Biaxial strain in the (001) plane needed to reach a target minimum direct gap in Al2GaInAs3P (Pm)

We look for the biaxial strain in the (001) plane at which the minimum direct gap of Al2GaInAs3P (Pm) equals 0.982 eV, allowing a tolerance of 0.004 eV. The answer comes from calculations with PBEsol in Quantum ESPRESSO. Calculations are available only at the following settings: 0, +0.5, +1 and +1.5 %.

The search starts at 0 %, and the value there is 0.995 eV.
The search began at one boundary of the settings, where the value proved too high. Moving to the only side left, it tries +0.5 % and finds 0.984 eV.
This meets the target within the tolerance, and the search stops after two runs.